Search over 10 nitrogen-doped crystals for a substitution energy of 2.44 eV within 0.10 eV. Method: MACE-MPA-0 in MACE, one candidate per run. Each candidate's change in volume per atom, taken from earlier calculations, is listed below.

| candidate | crystal structure | defect | change in volume (%) |
|---|---|---|---|
| TiFe4Si3 | P4/mmm | N-doped, cell of 32 atoms | 0.966 |
| VB2 | P6/mmm | N-doped, cell of 24 atoms | -0.811 |
| BaTi2As2O | P4/mmm | N-doped, cell of 24 atoms | -0.600 |
| NaTlO2 | R-3m | N-doped, cell of 28 atoms | 0.179 |
| MoSi3C4 | P3m1 | N-doped, cell of 32 atoms | -1.030 |
| KLaTi2O6 | Pmm2 | N-doped, cell of 40 atoms | 0.090 |
| ZnGa2S4 | I-4 | N-doped, cell of 35 atoms | -1.847 |
| ZnCdO2 | R3m | N-doped, cell of 28 atoms | -0.136 |
| Cd3SeS2 | P-3m1 | N-doped, cell of 24 atoms | -0.818 |
| Zn4SiSnO8 | F-43m | N-doped, cell of 56 atoms | -0.271 |

Earlier results for nitrogen-doped crystals show that those with a larger change in volume per atom mostly have a higher substitution energy. This guides the choice. N-doped Zn4SiSnO8 comes first and yields 4.02 eV. Too high. Next is N-doped MoSi3C4, whose change in volume per atom is smaller (-1.030 %). Result: -1.45 eV. A straight line through the last two results puts the target at a change in volume per atom of about -0.490 %. Nearest among those left is N-doped BaTi2As2O (-0.600 %), which gives 2.37 eV. This is the crystal sought. The search took three runs.